Sequential PBE+D3(BJ) calculations in VASP are used to identify, among 13 point defects in crystals that contain tungsten, a crystal with a change in volume per atom of −1.884 % within 0.200 %.

The distance to the site's neighbours of the candidates, known from previous calculations, is listed below.

| candidate | crystal structure | defect | mean distance to neighbours (Å) |
|---|---|---|---|
| W3MoTe8 | Pmm2 | Br-doped, cell of 24 atoms | 2.6071 |
| VWO4 | P-6m2 | N-doped, cell of 24 atoms | 1.9064 |
| VWTe2S2 | P3m1 | 25% Br | 2.7053 |
| NbW2MoSe8 | Pmm2 | Ga-doped, cell of 24 atoms | 2.6181 |
| WMoS4 | P-6m2 | Sb-doped, +2% biaxial strain in the (0001) plane, cell of 24 atoms | 2.5243 |
| TaNbW2S8 | Pmm2 | Bi-doped, cell of 24 atoms | 2.6644 |
| W4SeS7 | P3m1 | I-doped, cell of 48 atoms | 2.7938 |
| W3MoSe4S4 | Cm | 25% Cl | 2.5444 |
| WMoSe4 | P-3m1 | 25% Bi | 2.9207 |
| W3MoSe7S | P3m1 | Sb-doped, cell of 48 atoms | 2.7598 |
| TaW2MoSe8 | Pmm2 | Cl-doped, cell of 24 atoms | 2.4768 |
| TaWTeS3 | P3m1 | 16.7% N | 2.0796 |
| W3MoSe5S3 | P3m1 | Bi-doped, cell of 36 atoms | 2.8830 |

Among point defects in crystals that contain tungsten, previous calculations indicate that those with a larger distance to the site's neighbours mostly have a larger change in volume per atom, which is used to select the next candidate.

The first candidate, Ga-doped NbW2MoSe8, gives a change in volume per atom of 2.132 %.

The next candidate, TaWTeS3 with 16.7% N, has a smaller distance to the site's neighbours of 2.0796 Å, chosen because the last result was too high. Its result is −4.280 %.

The last value lies below the target. Moving to a larger distance to the site's neighbours, Cl-doped TaW2MoSe8 (2.4768 Å) is calculated, and −1.908 % is obtained.

The crystal therefore matches the target of −1.884 % within tolerance, after three runs.